## Finding the share of Zn replaced by Mg that gives ZnS (zinc blende) a chosen band gap

This section records a search for the share of Zn replaced by Mg at which the band gap of ZnS (zinc blende) equals 4.176 eV to within 0.100 eV. All runs used GLLB-SC in GPAW. The crystal structures come from an earlier relaxation with PBEsol. Calculations are possible at 0, 25, 50, 75 and 100 % only, and at no other setting.

A first calculation at 75 % gives 5.246 eV. Since the result is too high and one run cannot show the direction, I ran a second calculation at 25 %. The result is 4.123 eV.

With this result the search is finished, after two runs in total. Interpolated between the runs, the value of exactly 4.176 eV lies at about 27.4 %.